Which strain along [001] under uniaxial stress yields the wanted mean nearest-neighbour distance in ZnSe (zinc blende)

At what strain along [001] under uniaxial stress does the mean nearest-neighbour distance of ZnSe (zinc blende) reach 2.4110 Å, within 0.0006 Å? Calculations with LDA in VASP answer this. Runs are possible only at -3, -1.5, 0, +1.5 and +3 %.

Start at -1.5 %. This gives 2.4137 Å.

The result is too high, and stretching a crystal usually moves its atoms apart. So -3 % is the next setting. It yields 2.4114 Å. The target is 2.4110 Å, and this result lies within the tolerance. We stop here.